Among 14 crystals that contain titanium, one with a density within 0.1 g/cm³ of 6.5 g/cm³ is sought. Calculations with PBE in CP2K 2026.2 are run for one candidate at a time. The mean atomic mass is already known for every candidate and is listed below.

| candidate | structure | mean atomic mass (u) |
|---|---|---|
| ZrTiGe2 | Pmma | 71 |
| Ti2CrSi6 | C222 | 35 |
| TiZnO3 | cubic perovskite | 32 |
| TiAl3 | Pmm2 | 32 |
| HfTi2VSi4Ge4 | C222 | 61 |
| TiAlRuW | F-43m | 90 |
| SrCaTi2O6 | I-42m | 32 |
| SrCaTi2O6 | Amm2 | 32 |
| CsLaTiNbO6 | F-43m | 51 |
| Sr3HfTiSnO9 | Amm2 | 50 |
| MgTiIn2N4 | P-6m2 | 45 |
| CaTiSeO2 | Amm2 | 40 |
| TiGeO4 | Cmmm | 31 |
| Ti3V3GaGe | R3 | 55 |

Earlier results for crystals that contain titanium show that those with a higher mean atomic mass mostly have a higher density. This guides the choice of candidates.

The first candidate is CsLaTiNbO6, and its density comes out as 6.3 g/cm³. That is too low, so a crystal with a higher mean atomic mass comes next: Ti3V3GaGe, with 55 u. It gives 6.1 g/cm³. This does not fit the rule of thumb: the result for Ti3V3GaGe is further from the target, showing that mean atomic mass alone does not settle it. The search continues. Since the value is below the target, a candidate with a higher mean atomic mass is chosen: HfTi2VSi4Ge4, at 61 u. Its result is 6.6 g/cm³. Here the search is complete. This is the crystal that matches 6.5 g/cm³.